I tried to determine the shear strain between [11-20] and [1-100] at which BiSbTe3 (R3m) reaches a mean nearest-neighbour distance of 3.0495 Å, allowing a deviation of 0.0010 Å. All runs were done with LDA in SIESTA. Runs were possible only at 0, +1.5, +3 and +4.5 %, so I had to choose from these values.

I started at 0 % and got 3.0570 Å.

The starting setting was already at the limit of the range, and the value was too high, so only one direction was left to search. The run with +1.5 % gave 3.0489 Å. The result is within the tolerance, which ended the search after two runs.